**Thickness of a film with (11-20) faces as a control on the mean nearest-neighbour distance of ZnGeN2 (R3m)**

I now ask what thickness of a film with (11-20) faces brings the mean nearest-neighbour distance of ZnGeN2 (R3m) to 1.849 Å, allowing a tolerance of 0.001 Å. To find out, I carried out a series of PBEsol calculations in GPAW. Calculations are available only at the following settings: 4.8, 6.4, 8 and 9.5 Å.

The first run, at 9.5 Å, gives 1.858 Å. I began at one end of the range of settings, and the result there was too high. All remaining candidates lie on the opposite side, so the second run uses 8 Å. It gives 1.856 Å.

The last step went in the right direction but not far enough, so I moved further, to 6.4 Å. This gives 1.849 Å. This meets the target of 1.849 Å within the tolerance, which concludes the search.

For reference, I collect every run from this section in the following table, in the order in which they were carried out.

```
thickness (Å)  mean nearest-neighbour distance (Å)
9.5                                          1.858
8                                            1.856
6.4                                          1.849
```